Setting the volume per atom of KLaZr2O6 (I-42m) by varying the biaxial strain in the (001) plane

The aim here is to find the biaxial strain in the (001) plane at which the volume per atom of KLaZr2O6 (I-42m) comes to 13.59 Å³, within 0.04 Å³. Each step is an r2SCAN calculation run in VASP 6.6.1. Since calculations could be done at -3.6, -2.4, -1.2 and 0 % only, the question must be answered among these values.

At 0 %, the starting point, the result is 13.89 Å³. At present the result is too high. We know that stretching a crystal usually gives it more volume, and this points towards -1.2 %. That setting gives 13.68 Å³. Still short of the target, we push on to -3.6 %, where the result is 13.28 Å³. Between -3.6 % and -1.2 % the result must cross the target. At -2.4 %, within that interval, we obtain 13.47 Å³. The target of 13.59 Å³ lies between the results for -2.4 % and -1.2 %, which are neighbouring settings, but neither result is within the tolerance. The closer of the two is -1.2 %, at 13.68 Å³. A straight line between them would reach the target at about -1.7 %.